For CoNiCuPt (Pmmm), the biaxial strain in the (100) plane that gives a maximum atomic spin moment of 1.496 μB, within 0.005 μB, is sought with LDA calculations in VASP 6.6.1. The search is limited to runs at -1.5, -0.75, 0, +0.75 and +1.5 %.

Run one: 0 %, with 1.540 μB. Too high so far. With a single run the direction is unknown, so +0.75 % is tried next: 1.566 μB.

A linear estimate from the last two runs puts the target near -1.27 %. The closest setting, -1.5 %, yields 1.497 μB. This is within tolerance of the target, 1.496 μB, and the search ends after three runs.